## Finding the share of Tl replaced by Cs at which Tl2SnCl6 (Fm-3m) reaches a given band gap

In this example, the share of Tl replaced by Cs is sought at which the band gap of Tl2SnCl6 (Fm-3m) reaches 3.69 eV, within 0.02 eV. The question is answered by calculations with HSEsol in the unnamed plane-wave code. A different method, r2SCAN, had been used to relax the crystal structures before these calculations were made. Calculations can be run only at the following settings: 0, 25, 50, 75 and 100 %.

The first run is made at 50 %, and a value of 3.83 eV is obtained.

This value is too high. From a single run it cannot be told in which direction to go, so a second run is made at 0 %. It gives 3.58 eV.

From the last two runs, a straight line gives about 22 % for the target. The closest available setting, 25 %, is chosen, and 3.69 eV is found.

This meets the target: at 25 %, a value of 3.69 eV is obtained.